The aim is to find the biaxial strain in the (11-20) plane at which the density of Ag5HgSbO6 (P-31c) reaches 8.19 g/cm³, within 0.01 g/cm³. This is determined by calculations with PBE in VASP. Runs can be performed at -3.6, -2.4, -1.2 and 0 %, and at no other setting.

The first run, at 0 %, gives 8.12 g/cm³.

It is known that stretching a crystal usually lowers its density. As the value was too low, the search moved to -1.2 %, and the result was 8.19 g/cm³. This is within the tolerance, and the search was stopped after two runs.